We search 13 crystals of two elements for one with a minimum direct gap of 2.85 eV within 0.30 eV, calculating the minimum direct gap with WC in GPAW 26.7.0 for one candidate at a time. We use crystal structures that were previously relaxed with r2SCAN.

Each candidate's mean atomic mass, known in advance, appears in the table below.

\begin{tabular}{lr}
\hline
candidate & mean atomic mass (u) \\
\hline
ZnO (wurtzite) & 40.7 \\
GaAs (wurtzite) & 72.3 \\
ZnS (zinc blende) & 48.7 \\
BaH2 (Pnma) & 46.4 \\
GeO2 (P4\_12\_12) & 34.9 \\
SiO2 (fluorite) & 20.0 \\
BAs (wurtzite) & 42.9 \\
BeO (wurtzite) & 12.5 \\
Cs2Se (Pnma) & 114.9 \\
CaCl2 (rutile) & 37.0 \\
BeO (P4\_2/mnm) & 12.5 \\
SiC (wurtzite) & 20.0 \\
BAs (zinc blende) & 42.9 \\
\hline
\end{tabular}

For crystals of two elements, earlier results link a higher mean atomic mass to a smaller minimum direct gap in most cases, which directs the search.

Starting with ZnS, we find a minimum direct gap of 2.00 eV.

Being below the target, this points to a crystal with a lower mean atomic mass, and CaCl2, at 37.0 u, yields 5.20 eV.

A linear estimate from the last two points suggests a mean atomic mass near 45.6 u. The closest remaining candidate is BaH2, at 46.4 u, giving 3.22 eV.

Search terminated without result. From the results so far and the search rule, the sought crystal should have a mean atomic mass between 46.4 u and 48.7 u. None of the untried candidates falls in this interval. Closest value obtained: 3.22 eV, for BaH2.